## Finding a crystal with a chosen formation energy among crystals of space group C2

The goal is a formation energy of -0.505 eV/atom, within 0.070 eV/atom, found among 12 crystals of space group C2. The formation energy of each candidate is calculated in turn with PBEsol in VASP 6.6.1. Earlier calculations give the volume per atom for each candidate:

| candidate | volume per atom (Å³) |
|---|---|
| Si3Sn3N8 | 12.08 |
| TaGaAs | 15.88 |
| NaLiTa2Ge2O10 | 12.47 |
| GeSnTe2S2 | 30.62 |
| Zn2Cu4SiGeS8 | 17.90 |
| CsCuH2O2 | 17.61 |
| TaInAs | 18.89 |
| FeCuP2O7 | 10.81 |
| Ga2CuAgTe2S2 | 23.62 |
| Zn2GaIn3Te8 | 31.94 |
| Ga2In3As5 | 25.88 |
| TaAlAs | 15.95 |

The choice is guided by earlier results for crystals of space group C2. There, crystals with a larger volume per atom mostly had a higher formation energy.

1. First up is TaInAs, with a formation energy of -0.023 eV/atom.
2. Since the result is too high, we turn to NaLiTa2Ge2O10, which has a smaller volume per atom (12.47 Å³). It gives -2.369 eV/atom.
3. The linear estimate is a volume per atom of about 17.57 Å³. CsCuH2O2, whose volume per atom is 17.61 Å³, comes nearest and gives -0.995 eV/atom.
4. Drawing a straight line through the last two results, the target should lie near a volume per atom of 19.44 Å³. The closest remaining candidate is Zn2Cu4SiGeS8 (17.90 Å³), which gave -0.541 eV/atom.

That matches -0.505 eV/atom within the tolerance, so this is our crystal.